In2AsN (R3m): the strain along [0001] under uniaxial stress that gives a density of 6.277 g/cm³ within 0.005 g/cm³ is sought. Each run uses PBEsol in VASP. We can compute at -2, -1, 0, +1 and +2 %, and at no setting in between.

Starting at 0 %: 6.229 g/cm³. As stretching a crystal usually lowers its density, a value that is too low calls for a step toward -1 %. That run gives 6.252 g/cm³. A straight line through the last two runs reaches the target near -2.1 %. Nearest available setting -2 % gives 6.275 g/cm³. That meets the target of 6.277 g/cm³ within tolerance. Search closed after three runs.